The question is at which pressure the volume per atom of Pd6Si2Ge (P-6) reaches 14.64 Å³, within 0.04 Å³. Calculations with PBE in CP2K answer it. Each run must use one of the settings 0, 3, 6 and 9 GPa.

Run one is at 0 GPa. It gives 14.89 Å³. It is known that pressure lowers the volume per atom. The value reached so far is too high. The next run therefore uses 6 GPa. Its result is 14.38 Å³. A straight line through the last two runs reaches the target at about 2.9 GPa. The nearest available setting is 3 GPa. It gives 14.62 Å³. The tolerance is met. The search is complete after three runs.